Finding the strain along [0001] under uniaxial stress at which LaScFeBiO6 (R3) reaches a target density

For LaScFeBiO6 (R3), which strain along [0001] under uniaxial stress brings the density to 7.103 g/cm³? We accept a result within 0.007 g/cm³. Calculations are done with PBEsol, using the unnamed plane-wave code. The available settings are -1.5, -0.75, 0, +0.75 and +1.5 %. No other values can be run.

We start at -0.75 %. The result is 7.124 g/cm³. We try 0 % next, because the value is too high and stretching a crystal usually lowers its density. The run gives 7.091 g/cm³. Result: no setting works. -0.75 % and 0 % sit next to each other and bracket 7.103 g/cm³. Neither is close enough. The nearest is 0 % at 7.091 g/cm³. Interpolating linearly between them gives about -0.27 %.